### Finding the biaxial strain in the (0001) plane that gives CoRh (R-3m) a target density

For CoRh (R-3m), we look for the biaxial strain in the (0001) plane at which the density comes to 10.245 g/cm³ within 0.030 g/cm³. All runs use CHGNet 0.3.0 and are done in the chgnet package. Runs can be done at -3, -1.5, 0, +1.5 and +3 %, but not at any setting in between or beyond.

We start at 0 % and get 10.568 g/cm³. So far the value is too high. Since stretching a crystal usually lowers its density, the next setting to try is +3 %, which gives 10.237 g/cm³. That is close enough to the target of 10.245 g/cm³, so the search ends after two runs.